# Picking a crystal by its minimum direct gap from films with (001) faces

Among 13 films with (001) faces, we want one whose minimum direct gap comes to 4.6 eV, within 0.2 eV. The calculations use r2SCAN in VASP 6.6.1, one candidate at a time.

The table below lists the mean nearest-neighbour distance for each candidate, taken from earlier calculations.

```
candidate,crystal structure,film,mean nearest-neighbour distance (Å)
PdF2(001),rutile,3.5 Å,1.93
NaBiF6(001),Fm-3m,8.6 Å,2.04
InAs(001),Pa-3,11.3 Å,2.60
NaBF4(001),Cmcm,3.5 Å,1.56
CsI3(001),Pnma,10.5 Å,3.15
ZnSi2SnO6(001),C2/c,5.1 Å,1.69
SrWO4(001),I4_1/a,11.8 Å,1.92
CaTiO3(001),Pnma,5.3 Å,1.94
RhAsTe(001),P2_13,6.2 Å,2.47
TlCl(001),rock salt,9.5 Å,3.14
BaSrTe2(001),–,"13 Å, Ba at the surface",3.35
ZrTiO4(001),P2_1,10.3 Å,1.97
SiGeO4(001),P2_1,7.0 Å,1.62
```

Earlier results for films with (001) faces show that those with a larger mean nearest-neighbour distance mostly have a smaller minimum direct gap. We use this to guide our choice.

1. First we calculate PdF2(001) and get a minimum direct gap of 0.2 eV.
2. Too low. So we look for a smaller mean nearest-neighbour distance and choose NaBF4(001), at 1.56 Å. Its result is 8.9 eV.
3. A straight line through the last two results puts the target at a mean nearest-neighbour distance of about 1.74 Å. Of the crystals left, ZnSi2SnO6(001) comes nearest, with 1.69 Å, and it gives 4.5 eV.

This crystal matches the target of 4.6 eV, so we are done after three runs.